The aim here is to find the biaxial strain in the (0001) plane at which Pb2SeS (R-3m) has a mean nearest-neighbour distance of 3.0210 Å, within 0.0020 Å, using PBE calculations in VASP. Runs are possible at -1.5, -0.75, 0, +0.75 and +1.5 % and at no other setting.

The search begins with a run at −0.75 %. The result is 3.0294 Å. Because stretching a crystal usually moves its atoms apart and the current value is too high, the workflow selects −1.5 % as the next setting. It returns 3.0219 Å. With this value inside the tolerance, the workflow finishes.